Solution: choosing the pressure that gives Ta3VS10 (Pmm2) its wanted mean nearest-neighbour distance

Question: which pressure gives Ta3VS10 (Pmm2) a mean nearest-neighbour distance of 2.3067 Å, within 0.0010 Å? It is answered by runs with optB88-vdW in CP2K 2026.2. Results can be obtained for 0, 1, 2, 3 and 4 GPa, and for no other settings.

To begin, 0 GPa is tried, giving 2.3181 Å. Known from physics: pressure usually brings the atoms closer together. With the current value too high, the search moves to 1 GPa and obtains 2.3123 Å.

Next comes 2 GPa, the available setting nearest to 2.0 GPa, where a straight line through the last two runs reaches the target. It gives 2.3068 Å. This is within the tolerance, so the search ends here.